This search asks which of 8 crystals of space group R32 reaches a net spin moment per atom of 0.586 μB, within 0.008 μB. We use PBEsol in Quantum ESPRESSO 7.5 and calculate one candidate at a time. Earlier calculations already give the density of states near the Fermi level of each candidate, as listed in the following table.

```
candidate,DOS within 0.2 eV of the Fermi level (states/eV per atom)
BaHfFe2O6,0.48
VAlS3,0.52
VAlO3,0.50
SrTi3O6,0.52
CaZrFe2O6,0.47
HfFe2PbO6,0.46
SrZrFe2O6,0.42
VAlSe3,0.55
```

Among crystals of space group R32, earlier results show that the net spin moment per atom is mostly smaller when the density of states near the Fermi level is higher. This guided which candidate we tried.

The calculation for SrTi3O6, the first candidate, gives 0.198 μB.

That is too low. The next candidate should have a lower density of states near the Fermi level, so we choose HfFe2PbO6, with 0.46 states/eV per atom, and obtain 0.606 μB.

The last two results define a straight line, which meets the target at a density of states near the Fermi level of about 0.46 states/eV per atom. Of the remaining candidates, CaZrFe2O6 with 0.47 states/eV per atom is nearest to this, and it gives 0.584 μB.

This crystal fulfils the target of 0.586 μB. It is the one we were looking for, found after three runs.